## Screening crystals of space group I-4m2 for a target band gap

Among 8 crystals of space group I-4m2, I looked for one with a band gap of 2.0 eV within 0.1 eV, calculating the band gap with HSE06@PBE in GPAW 26.7.0 for one candidate at a time. The structures used here had been relaxed with PBEsol in advance.

The following table lists the mean atomic mass, already known for every candidate.

```
candidate  mean atomic mass (u)
ZrHfGe2O8                    45
MgCd2Se3                     81
MgZn2Se3                     65
LaTaGe2O8                    49
YTaSiGeO8                    42
Zn2HgSe2S                    87
BaSrAg4O4                    72
Al2GaAsP2                    43
```

The choice of candidates was guided by earlier results for crystals of space group I-4m2, in which a higher mean atomic mass was mostly accompanied by a smaller band gap.

I began with Al2GaAsP2 and found a band gap of 2.2 eV.

Since the result is above the target, the next candidate was ZrHfGe2O8, with a higher mean atomic mass of 45 u. This gave 6.2 eV.

With ZrHfGe2O8, the value went the wrong way, despite the rule of thumb. I conclude that the mean atomic mass is not all that counts, and I continued with the remaining candidates. With the result too high, I selected MgCd2Se3, which has a higher mean atomic mass of 81 u. It yielded 2.0 eV.

This crystal is therefore the one I was looking for.